Which of 15 crystals that contain silicon has a band gap of 4.14 eV, within 0.20 eV? Each candidate is calculated in turn. The calculations use PBE in Quantum ESPRESSO. The geometries were not relaxed in these runs. They had been relaxed with PBEsol before.

For all candidates, the mean atomic mass is known in advance. The values follow.

| candidate | structure | mean atomic mass (u) |
|---|---|---|
| TaNbMoSi6 | P222_1 | 60 |
| TaSi2Ge2C | P3m1 | 66 |
| Zr2SiGeO8 | P-4m2 | 34 |
| MgScPtSi | P6_3mc | 73 |
| Si3Sn | R3m | 51 |
| Si3Ge3N8 | Pm | 30 |
| TiMo2Si6 | C222 | 45 |
| Zr2Hf2Si3GeO16 | P-4m2 | 40 |
| ZrSiO4 | I4_1/amd | 31 |
| Si5GeN8 | Pm | 23 |
| SiGeSn2O6 | R3 | 43 |
| VSi2 | P6_222 | 36 |
| NiMoSi2 | P2_1 | 53 |
| Mg2SiGeO6 | Cc | 25 |
| Si4GeSn3 | R3m | 68 |

Among crystals that contain silicon, a higher mean atomic mass mostly goes with a smaller band gap. Earlier results show this. The choice of candidate follows from it.

The opening candidate is Mg2SiGeO6, with a result of 3.69 eV. The value falls short. A lower mean atomic mass should help. Si5GeN8 has 23 u and gives 4.11 eV. This crystal is the one sought. The search ends.